At which strain along [100] under uniaxial stress does Cd5HgSe6 (Cm) have a mean nearest-neighbour distance of 2.5998 Å, within 0.0010 Å? Calculations with Stillinger-Weber in LAMMPS provide the answer. We cannot choose the setting freely, because runs are possible only at -2.4, -1.2, 0, +1.2 and +2.4 %.

We start at 0 % and obtain 2.6204 Å.

As stretching a crystal usually moves its atoms apart, and the present value is too high, the search moves towards -2.4 %. With this setting we obtain 2.6001 Å.

The result therefore meets the target of 2.5998 Å within the tolerance, and we end the search.